### LiF (rock salt): biaxial strain in the (001) plane for a specified density

For LiF (rock salt), the biaxial strain in the (001) plane giving a density of 2.74 g/cm³, within 0.01 g/cm³, is located through PET-MAD-S 1.6 calculations in UPET. Permitted settings for the runs are -1.6, -0.8, 0, +0.8 and +1.6 %. Intermediate values are not available.

A first calculation at 0 % yields 2.68 g/cm³. The value is too low. Since stretching a crystal usually lowers its density, the next run uses -0.8 %, which gives 2.71 g/cm³. The last two runs, joined by a straight line, meet the target at roughly -1.60 %. The next run is at -1.6 %: 2.74 g/cm³. The result lies within the tolerance, and no further runs are needed.

The table below lists all runs described above, in the order in which they were made.

| strain (%) | density (g/cm³) |
|---|---|
| 0 | 2.68 |
| -0.8 | 2.71 |
| -1.6 | 2.74 |